Among 8 crystals of space group P4mm that contain oxygen, we look for a band gap of 2.198 eV, within 0.060 eV. Calculations with revTPSS in VASP 6.6.1 test the candidates one after another.

We start from earlier calculations. They give the following formation energy for the candidates.

| candidate | formation energy (eV/atom) |
|---|---|
| K2TaNbO6 | -2.57 |
| HfPbO3 | -2.60 |
| ZrTiPb2O6 | -2.41 |
| ZrTiSn2O6 | -2.39 |
| PbZrO3 | -2.50 |
| WSO6 | -1.15 |
| WMoO6 | -1.89 |
| WTeO6 | -1.36 |

For crystals of space group P4mm that contain oxygen, earlier results help. When the formation energy is higher, the band gap is mostly smaller. The choice follows this trend.

We start with ZrTiPb2O6. The result is 1.765 eV.

This falls short. A lower formation energy should help, so K2TaNbO6 is tried. Its formation energy is -2.57 eV/atom, its result 1.651 eV.

K2TaNbO6 did not follow the trend. Its result lies further from the target. Clearly formation energy is only part of the picture. The search goes on. Since the value falls short of the target, the search moves to a lower formation energy and takes HfPbO3 (-2.60 eV/atom). Its result is 2.207 eV.

With 2.207 eV, HfPbO3 meets the target. In total, three runs were made.